Using VASP at the PBEsol level, we search for the biaxial strain in its plane at which WMoS4 (single layer) attains a minimum optical phonon frequency of 134 cm⁻¹, to within 1 cm⁻¹. No settings other than 0, +1, +2 and +4 % were included in the calculations.

Starting at 0 %, we obtain 145 cm⁻¹. With the extreme setting yielding an excessive value in the first run, the remaining candidates all lie on a single side. The subsequent calculation at +1 % returns 141 cm⁻¹. From a linear estimate through the last two points, the target should lie at roughly +2.8 %. At +2 %, the closest available setting, we obtain 139 cm⁻¹. A straight line through the last two runs reaches the target at approximately +4.5 %. The nearest available setting, +4 %, gives 133 cm⁻¹. The target of 134 cm⁻¹ is reached at +4 %, where the value is 133 cm⁻¹. In total, four runs were needed.